### Candidates from crystals that contain selenium with a required effective electron mass

This search goes through 12 crystals that contain selenium to find one with an effective electron mass of 0.19 mₑ within 0.01 mₑ. The calculations use EV93 in VASP, one crystal at a time. The crystal structures used here had been relaxed beforehand with r2SCAN.

Earlier calculations provide the minimum direct gap for every candidate, as summarised below.

```
candidate           minimum direct gap (eV)
Al2GeSe (I-42d)                         1.8
CdHg2SeS2 (Cmc2_1)                      0.5
Mg2CdSeS2 (Cmc2_1)                      3.1
MgCd4Te3Se2 (R3m)                       0.9
Sr2Au2SeSF2 (P4mm)                      0.8
MgAl2Se4 (I-42m)                        2.8
ZnCd4Te3Se2 (R3m)                       0.9
Li2GeSe3 (Imm2)                         1.1
Zn2CdHgSe4 (R3m)                        0.7
Cd4HgTe3Se2 (R3m)                       0.5
Sr2Cu2SeSF2 (P4mm)                      1.9
Sr2Li2SeSF2 (P4mm)                      3.9
```

In earlier results for crystals that contain selenium, crystals with a larger minimum direct gap were mostly found to have a larger effective electron mass. This is taken into account when selecting the next candidate.

The first candidate is CdHg2SeS2, and its effective electron mass comes out as 0.06 mₑ. This is too low, so a crystal with a larger minimum direct gap is next: Li2GeSe3, whose minimum direct gap is 1.1 eV. It gives 0.40 mₑ. From a linear estimate through the last two results, the target lies near a minimum direct gap of 0.7 eV. The closest remaining candidate is Zn2CdHgSe4, at 0.7 eV, which gives 0.09 mₑ. Following a straight line through the last two results, the target should lie near a minimum direct gap of 0.8 eV. The closest remaining candidate, Sr2Au2SeSF2 at 0.8 eV, gives 0.36 mₑ. According to the search rule and the results of the four runs made so far, the wanted minimum direct gap lies between 0.7 eV and 0.8 eV. None of the crystals not yet tried lies in that range. The search therefore ends without a match, the closest result being that of Zn2CdHgSe4 at 0.09 mₑ.